Setting the volume per atom of MgO (rock salt) by biaxial strain in the (001) plane

The goal is the biaxial strain in the (001) plane at which MgO (rock salt) has a volume per atom of 9.43 Å³, to within 0.03 Å³. Each run uses r2SCAN+D3(BJ) in VASP. Runs are possible only at -2.4, -1.2, 0, +1.2 and +2.4 %.

We start at 0 % and get 9.09 Å³. Current value: too low. Because stretching a crystal usually gives it more volume, we move to +1.2 %. Result: 9.25 Å³. By a linear estimate, the target lies at about +2.5 %. The closest available setting is +2.4 %, and it gives 9.42 Å³. That is within the tolerance, so no further run is needed. Total: three runs.

The following table gathers the runs above in the order made.

```
strain (%)  volume per atom (Å³)
0                           9.09
1.2                         9.25
2.4                         9.42
```